The density of Mg2TiGeO6 (R3) should come to 4.427 g/cm³, within 0.020 g/cm³. I searched for the pressure that does this, using r2SCAN in VASP 6.6.1. The calculations can only be done at 0, 5, 10, 15 and 20 GPa, so those are the values to pick from.

The first run, at 15 GPa, gave 4.739 g/cm³.

So far the value is too high. Since pressure raises the density, the next setting should be 10 GPa. It gives 4.640 g/cm³.

A linear estimate from the last two runs puts the target near -0.8 GPa. I used 0 GPa, the closest setting available. The result was 4.418 g/cm³.

This lies within the tolerance of the target. The search took three runs.